Which shear strain between [001] and [100] gives MgSiAs2 (I-42d) a mean nearest-neighbour distance of 2.4165 Å, to within 0.0005 Å? We find out by calculating with SCAN in VASP. The runs are limited to 0, +1.8, +3.6 and +5.4 %, and nothing in between.

Running first at 0 %, we get 2.4200 Å. Starting at an end of the range, we get a value that is too high. That leaves one direction to search in. +3.6 % comes next and gives 2.4126 Å.

The linear estimate from the last two runs puts the target at about +1.7 %. So we go to +1.8 %, the nearest setting we have, which gives 2.4162 Å. We now hit 2.4165 Å within the tolerance, which finishes the search after three runs.